The question is at which strain along [001] under uniaxial stress the mean nearest-neighbour distance of ScInN2 (P4/mmm) reaches 2.297 Å, within 0.001 Å. We answer it with SevenNet-0 calculations in SevenNet. We can only run the calculation at a fixed set of settings, namely 0, +1, +2 and +3 %.

The first run, at 0 %, gives 2.304 Å. So the opening run was at the edge of the range, and it gave too high a value. There is no room to go further out, which means every remaining candidate is on one side. We take +2 % next and get 2.290 Å.

A straight line through the last two results hits the target at roughly +1.0 %. The nearest setting to that is +1 %, which gives 2.297 Å. So the result falls within the tolerance, and the search is finished after three runs.